To find a crystal with a band gap of 2.6 eV (within 0.1 eV) among 9 crystals of space group Aea2, I ran rev-vdW-DF2 calculations in VASP 6.6.1, one candidate after another.

The table below gives the mean nearest-neighbour distance for each candidate, taken from earlier calculations.

```
candidate,mean nearest-neighbour distance (Å)
TeI,2.975
SI,2.258
SeI,2.500
SBr,2.133
SCl,2.034
SO2,1.453
TeO2,1.972
SeO2,1.657
SeBr,2.403
```

I chose candidates with one trend in mind: in earlier results for crystals of space group Aea2, those with a larger mean nearest-neighbour distance tend to have a smaller band gap.

The search began with SI, giving 0.9 eV.

That is too low, so the next candidate had a smaller mean nearest-neighbour distance: SeO2, at 1.657 Å. It gave 1.2 eV.

Since the result is below the target, I picked SO2, whose mean nearest-neighbour distance is smaller, at 1.453 Å. It came out at 2.5 eV.

This crystal fits the target, so no further candidates needed checking.